The formation energy of Ni2PdPtGe4 (Pm) should come to −0.47 eV/atom, within 0.01 eV/atom. I searched for the share of Ge replaced by Si that does this, using PBEsol in Quantum ESPRESSO 7.5. We can only run it at 0, 25, 50, 75 and 100 %.

The first run, at 50 %, gave −0.51 eV/atom. That was below the target, and one run can't show the direction. A second run at 100 % gave −0.62 eV/atom. From the last two runs, a linear estimate gives roughly 32 %. So I ran 25 %, the nearest setting. That gave −0.47 eV/atom. This lies within the tolerance of the target. The search took three runs.

Below is each run I described, in the same order.

| share replaced (%) | formation energy (eV/atom) |
|---|---|
| 50 | −0.51 |
| 100 | −0.62 |
| 25 | −0.47 |